Determination of the strain along [001] under uniaxial stress at which GeSiC2 (P-4m2) attains a specified elastic constant C13

For GeSiC2 (P-4m2), the strain along [001] under uniaxial stress is to be found at which the elastic constant C13 equals 123.98 GPa within 0.70 GPa. Runs are made with PBEsol in Quantum ESPRESSO. The available settings are restricted to -1, -0.5, 0, +0.5 and +1 %.

The initial run is carried out at 0 % and gives 127.40 GPa. Too high a value is obtained, and with one run alone the direction cannot be judged. A second run at -0.5 % gives 131.09 GPa. From a straight line through the two latest points, the target is expected at about +0.46 %. A run at +0.5 %, the nearest possible setting, gives 123.67 GPa. The result agrees with the target, 123.98 GPa, to within the tolerance. The search is therefore stopped.